**Transverse speed of sound of Sn (diamond) as a function of share of Sn replaced by Si**

The question addressed here is at which share of Sn replaced by Si the transverse speed of sound of Sn (diamond) comes to 2.16 km/s, allowing a deviation of 0.10 km/s. Calculations with PET-OMAD-S, run in UPET, are used to answer it. Because runs are possible only at 0, 37.5, 50, 87.5 and 100 %, any setting outside this list lies beyond what the data set can address.

At 87.5 %, the starting point, the calculation yields 3.69 km/s. Being too high, this first value calls for a second run to find the direction. At 100 % the result is 4.67 km/s. Drawing a straight line through the two most recent results puts the target at about 68 %. The closest setting that can be used is 50 %, which gives 2.58 km/s. According to a linear estimate based on the last two runs, the target is reached at about 40 %. The nearest available setting is 37.5 %, where the result is 2.21 km/s. That result lies close enough to the target of 2.16 km/s, and no further runs were needed.